Target: a maximum zone-centre phonon frequency without LO shift of 639.26 cm⁻¹ for WO3 (ReO3 type), within 9.00 cm⁻¹, set by strain along [001] under uniaxial stress. Runs use PBEsol in Quantum ESPRESSO 7.5. Runs can be performed at -2, -1, 0, +1 and +2 % and at no other setting.

First run: 0 %, with 581.07 cm⁻¹. The result falls short of the target, and one run cannot show the way, so a run at −2 % follows. It yields 667.64 cm⁻¹.

A linear estimate from the last two runs puts the target near −1.3 %. The closest setting available is −1 %, which gives 621.66 cm⁻¹. No setting meets the tolerance. The target 639.26 cm⁻¹ lies between the results for −2 % and −1 %, but neither is close enough. The nearest is −1 %, with 621.66 cm⁻¹. Linear interpolation reaches the target at about −1.4 %.